Finding a target estimated Vickers hardness among crystals of three elements

Candidates: 12 crystals of three elements. Target: an estimated Vickers hardness of 7.2 GPa, within 0.1 GPa. Method MACE-MPA-0, code MACE, one candidate per run.

The table lists the bulk modulus of every candidate, taken from earlier calculations.

| candidate | bulk modulus (GPa) |
|---|---|
| Al3SbP2 (P3m1) | 78.2 |
| GeSn3C2 (Imm2) | 92.0 |
| Si3GeC2 (Imm2) | 153.8 |
| Ga3In2As5 (Imm2) | 55.9 |
| Si5Ge4C (Imm2) | 70.7 |
| Si5Ge4Sn3 (P31m) | 66.3 |
| InBSb2 (R3m) | 39.0 |
| GaIn3P4 (Amm2) | 69.3 |
| AlGa2P3 (P3m1) | 84.9 |
| Ge3Sn3N8 (P-6) | 120.9 |
| In6As5N (P31m) | 58.5 |
| Si7Ge8Sn (F-43m) | 70.1 |

For crystals of three elements, previous results link a higher bulk modulus to a higher estimated Vickers hardness in most cases, which informs the next choice.

1. First calculated: InBSb2, at 2.2 GPa.
2. This is too low, so the next candidate has a higher bulk modulus: Ge3Sn3N8, with 120.9 GPa. It gives 7.2 GPa.

This is the crystal sought, and the search ends.